# Progress on finding a wanted effective hole mass among crystals of three elements

Among 13 crystals of three elements, we look for an effective hole mass of 1.006 mₑ within 0.030 mₑ, running LDA+SOC calculations in GPAW for one candidate at a time. All structures have already been relaxed with PBEsol, and we use them as they are.

Earlier calculations give the band gap for each candidate, as the table lists.

```
candidate  structure  band gap (eV)
AlGa2P3         P3m1           1.43
LiInO2      I4_1/amd           1.89
ZrTiS4           I-4           1.45
Ga3AsP2         P3m1           1.03
Mg3Te2S         P3m1           1.18
TiSnS4           I-4           0.81
Ga2BP3          P3m1           0.71
GaAlP2         P-4m2           1.43
RbAu3Se2       P-3m1           0.82
Al4As3P         Amm2           1.11
Mg3TeSe2       I-4m2           1.66
Zn3TeSe2       I-4m2           0.62
GaInTe5          I-4           0.67
```

The search relies on earlier results for crystals of three elements, in which a larger band gap mostly comes with a larger effective hole mass.

First we calculate GaInTe5 and obtain 0.308 mₑ.

The last value lies below the target, so the next candidate needs a larger band gap. We choose Mg3Te2S (1.18 eV), which gives 0.360 mₑ.

We are below the target and move to a larger band gap: Mg3TeSe2, at 1.66 eV, yields 0.433 mₑ.

The result is too low, so we move to a crystal with a larger band gap: LiInO2, with 1.89 eV. It gives 1.000 mₑ.

This crystal meets the criterion, and the search closes.